We want to find, among 12 crystals of space group P4/mmm that contain chlorine, one with an elastic constant C12 of 4.13 GPa (within 1.00 GPa). Each candidate is calculated in turn using PBE in VASP.

The table below lists the mean nearest-neighbour distance of each candidate, as known from earlier calculations.

```
candidate  mean nearest-neighbour distance (Å)
Na2ClF                                    2.64
Li2ClF                                    2.32
Li6IClO2                                  2.15
NaLiCl2                                   2.73
LiAgBrCl                                  2.80
Ca6SbPCl6                                 2.87
CsBaBr2Cl                                 3.35
CsPbBr2Cl                                 3.18
Ca6BiPCl6                                 2.87
Ag2ClF                                    2.56
Sc2PBrCl2                                 2.57
Mg2CdPCl3                                 2.62
```

In crystals of space group P4/mmm that contain chlorine, the mean nearest-neighbour distance and elastic constant C12 have tended to move in opposite directions in earlier results: a larger mean nearest-neighbour distance mostly means a lower elastic constant C12. That guides the search.

I started with Ca6BiPCl6, whose elastic constant C12 comes out as 12.03 GPa.

Since the result is too high, I moved to a crystal with a larger mean nearest-neighbour distance, namely CsPbBr2Cl (3.18 Å), which gives 6.60 GPa.

The linear estimate from the last two results is a mean nearest-neighbour distance of roughly 3.32 Å. CsBaBr2Cl, with 3.35 Å, is the closest of those left, and its result is 4.26 GPa.

So CsBaBr2Cl is the answer, with 4.26 GPa. In total this needed three runs.